# Searching over the biaxial strain in the (0001) plane for a chosen mean nearest-neighbour distance of ZrS2 (CdI2 type)

The question is at which biaxial strain in the (0001) plane the mean nearest-neighbour distance of ZrS2 (CdI2 type) reaches 2.5652 Å, within 0.0006 Å. I answered it with calculations using PBE+D3(BJ) in GPAW. Keep in mind that calculations could only be done for 0, +0.5, +1 and +1.5 %.

A first run at 0 % yields 2.5536 Å. Here the physics helps: stretching a crystal usually moves its atoms apart. With the current value too low, the search moves to +0.5 %, giving 2.5573 Å. A straight line through the last two runs reaches the target at about +1.57 %. The nearest available setting is +1.5 %, which gives 2.5649 Å. With that, the target is met within tolerance and no further runs are needed.